The task is to find, among 8 point defects in crystals that contain yttrium, a crystal with a maximum gap near the Fermi level of 2.11 eV give or take 0.20 eV. We work through the candidates one by one, using r2SCAN+D3(BJ)-ATM in the unnamed code.

Earlier calculations provide the distance to the site's neighbours of every candidate, as listed here.

```
candidate,crystal structure,defect,mean distance to neighbours (Å)
YS2,C2/m,"La-doped, cell of 24 atoms",2.90
Y3Sc4N7,R3m,11.1% Hf,2.25
YTaO4,C2/c,12.5% Mo,1.87
YAl3In2N6,P3m1,"O-doped, cell of 48 atoms",2.27
LaY3O6,P3m1,"Lu-doped, cell of 40 atoms",2.18
YAlO3,Pnma,"Zn-doped, cell of 40 atoms",2.01
YSc4N5,C2/m,4% C,2.32
Y2O3,Ia-3,"Si-doped, cell of 40 atoms",2.51
```

Earlier results show that, for point defects in crystals that contain yttrium, the maximum gap near the Fermi level is mostly smaller where the distance to the site's neighbours is larger. This is the rule we use to pick candidates.

Our first calculation is for Lu-doped LaY3O6, with a result of 4.53 eV.

The value lies above the target, so we turn to Si-doped Y2O3, whose distance to the site's neighbours of 2.51 Å is larger. It comes out at 2.08 eV.

This crystal matches the target of 2.11 eV, so the search ends after two runs.